Going through films with (001) faces that contain tellurium for one with the wanted surface energy

Looking for a surface energy of 0.30 J/m² within 0.02 J/m² among 10 films with (001) faces that contain tellurium, calculating one candidate at a time with PBEsol in GPAW. Each candidate's mean nearest-neighbour distance is known from previous calculations and listed below.

| candidate | crystal structure | film | mean nearest-neighbour distance (Å) |
|---|---|---|---|
| KNaTe(001) | Pnma | 13.9 Å | 3.1664 |
| ReTeS(001) | F-43m | 10.0 Å | 2.4494 |
| CaTe(001) | rock salt | 12.6 Å | 3.1140 |
| SnTe2(001) | Pa-3 | 11.2 Å | 2.8539 |
| MnTe2(001) | Pa-3 | 6.3 Å | 2.5686 |
| SnTe(001) | rock salt | 12.6 Å | 2.9594 |
| Te11Se(001) | C2 | 11.8 Å | 2.9402 |
| PbTe(001) | rock salt | 12.9 Å | 3.0484 |
| Rh3Te4(001) | C2/m | 5.9 Å | 2.5796 |
| RhTe2(001) | Pa-3 | 9.6 Å | 2.5960 |

For films with (001) faces that contain tellurium, past results show mean nearest-neighbour distance and surface energy mostly moving in opposite directions: a larger mean nearest-neighbour distance, a lower surface energy. That steers the search.

The first run is Rh3Te4(001), giving 1.21 J/m². The last result is above the target, so the search moves to a larger mean nearest-neighbour distance. KNaTe(001), with 3.1664 Å, gives 0.30 J/m². That settles it: this is the crystal we were looking for.